The aim was to find, among 10 crystals of three elements, one whose minimum direct gap is 1.936 eV to within 0.080 eV, calculating candidates one after another with LDA in CP2K. Earlier calculations provide the formation energy for the candidates, as summarised in the table.

```json
[
  {"candidate": "Cd2TeS (Cm)", "formation energy (eV/atom)": -0.50},
  {"candidate": "Pb2SeS (P3m1)", "formation energy (eV/atom)": -0.40},
  {"candidate": "MgCdSe2 (P3m1)", "formation energy (eV/atom)": -0.85},
  {"candidate": "Mg3GeO4 (Cm)", "formation energy (eV/atom)": -2.32},
  {"candidate": "MgCd4Te5 (R3m)", "formation energy (eV/atom)": -0.46},
  {"candidate": "Mg5ZnSe6 (R3)", "formation energy (eV/atom)": -1.08},
  {"candidate": "Mg3CdF8 (Pmmm)", "formation energy (eV/atom)": -3.26},
  {"candidate": "AlGa3Sb4 (P3m1)", "formation energy (eV/atom)": -0.15},
  {"candidate": "Al3InP4 (P-43m)", "formation energy (eV/atom)": -0.53},
  {"candidate": "Mg4Te3Se (Pmm2)", "formation energy (eV/atom)": -0.90}
]
```

The choice is guided by earlier results for crystals of three elements, in which a higher formation energy mostly came with a smaller minimum direct gap.

The search began with Mg3GeO4, with a result of 2.565 eV. The result exceeds the target, so the next choice was Mg5ZnSe6, with its higher formation energy of −1.08 eV/atom. It gives 2.114 eV. A linear estimate from the last two results points to a formation energy of about −0.59 eV/atom. Among those left, Al3InP4 (−0.53 eV/atom) is closest, with a result of 1.654 eV. Joining the last two results by a straight line suggests a formation energy of roughly −0.87 eV/atom. The closest remaining candidate is MgCdSe2, at −0.85 eV/atom, which yields 1.164 eV. With MgCdSe2 the value moved the wrong way, so the formation energy is not the only factor at work, and we carried on with the remaining candidates. Since the result is too low, we chose Mg4Te3Se, whose formation energy is lower at −0.90 eV/atom, and obtained 1.897 eV. With this the target of 1.936 eV is met within the tolerance, and this crystal is the answer.